Screening crystals that contain zinc for a target volume per atom

The goal was to identify which of 11 crystals that contain zinc has a volume per atom of 18.99 Å³ to within 0.60 Å³. For this purpose, the volume per atom was calculated with PBE in VASP, one candidate after another. Each candidate's mean atomic mass was known beforehand and is given in the table below.

| candidate | structure | mean atomic mass (u) |
|---|---|---|
| Ti2ZnPt | P4/mmm | 89 |
| Zn4CuO5 | I-4m2 | 41 |
| Zn2CdSeS2 | P3m1 | 64 |
| MgZn3Cu2O6 | R3 | 37 |
| CaZn3Se4 | Amm2 | 69 |
| ZnP2O6 | C2/c | 25 |
| CdZnS2 | R-3m | 60 |
| ZnCdSnPb2Se5 | Cm | 111 |
| BaZn3Pb2O6 | C2 | 70 |
| CaZnSn2 | P4/mmm | 86 |
| TiZnBi2O6 | P4/mmm | 63 |

Earlier results for crystals that contain zinc show that those with a higher mean atomic mass mostly also have a larger volume per atom, and this trend guided the choice among the candidates.

For the first candidate, MgZn3Cu2O6, we obtain a volume per atom of 12.23 Å³. The value falls short of the target, and we therefore selected Zn2CdSeS2, whose mean atomic mass of 64 u is higher. Its calculation gives 23.15 Å³. A straight line through the last two results puts the target at a mean atomic mass of about 54 u. Of those left, CdZnS2 comes nearest (60 u), and it gives 18.66 Å³. This candidate is accordingly the crystal in question, which brought the search to an end.